Setting the mean nearest-neighbour distance of MgB2 (P6/mmm) through the strain along [11-20] under uniaxial stress

For MgB2 (P6/mmm), the aim is to find the strain along [11-20] under uniaxial stress at which the mean nearest-neighbour distance becomes 2.0029 Å, within 0.0006 Å. This was done with PBE, using VASP. Keep in mind that we can run it at -1.5, -1, -0.5 and 0 %, and at no other setting.

The first run was at 0 %, with a result of 2.0159 Å. The value so far is too high. Since stretching a crystal usually moves its atoms apart, the next setting belongs on the side that corrects this, so I tried −1 %, which gives 2.0070 Å.

A straight line through the last two runs reaches the target at about −1.46 %. The nearest setting available is −1.5 %, which gave 2.0030 Å. This result is close enough to 2.0029 Å, so no further runs are needed. The search took three runs in total.